## Crystals that contain indium with a given Young's modulus

Target: a Young's modulus of 225.42 GPa (within 9.00 GPa) among 8 crystals that contain indium. Candidates are calculated one at a time with PET-OMAD-S using UPET.

Earlier calculations give the formation energy of each candidate, listed below.

```
candidate,formation energy (eV/atom)
GaIn3SbAs2P (Pm),-0.170
Sc3GaInN5 (Cm),-1.217
AlIn2AsN2 (I-4m2),-0.294
Al2In2SbAsP2 (Pm),-0.240
ScInN2 (P4/mmm),-0.898
Ga2InP3 (I-4m2),-0.318
Al5InP6 (Cm),-0.497
AlIn3As2P2 (R3m),-0.257
```

Among crystals that contain indium, a higher formation energy has mostly gone with a lower Young's modulus in earlier results. The choice of the next candidate relies on this, within crystals that contain indium only. Ga2InP3 comes first and gives 93.87 GPa. This is too low, so a crystal with a lower formation energy is next: ScInN2, with -0.898 eV/atom. It gives 287.70 GPa. Above target, so a higher formation energy is needed. Al5InP6, at -0.497 eV/atom, gives 100.39 GPa. Search ended without a match. The results so far and the search rule place the wanted crystal at a formation energy between -0.898 eV/atom and -0.497 eV/atom, but none of the untried candidates falls in that range. The closest result was that of ScInN2, at 287.70 GPa.